For WMoSi2Ge2 (C2/m), which thickness of a film with (100) faces gives a surface energy of 1.847 J/m²? Within 0.002 J/m² is close enough. Calculations with PBE in GPAW will tell. We can only run the calculations at 4, 8.1, 12.1 and 16.2 Å.

A first calculation at 8.1 Å gives 1.799 J/m². This falls short of the target. One result alone does not show the direction, so the next run is at 16.2 Å. It returns 1.851 J/m². The target is now bracketed by 8.1 Å and 16.2 Å. In between lies 12.1 Å. There the value is 1.847 J/m². That is close enough to 1.847 J/m². The search stops after three runs.